We determine the pressure at which ZnBeS2 (P-4m2) has a volume per atom of 15.62 Å³. The tolerance is 0.05 Å³. Calculations use PBEsol as implemented in VASP. Calculations are available only at 0, 1.5, 3 and 6 GPa.

At 0 GPa, the first calculation yields 16.60 Å³.

The result to date is too high. The next step follows from the fact that pressure lowers the volume per atom. Setting 3 GPa gives 16.07 Å³.

A linear estimate places the target near 5.5 GPa. The closest available setting is 6 GPa. The run gives 15.62 Å³.

This is within the tolerance, so no further run is needed.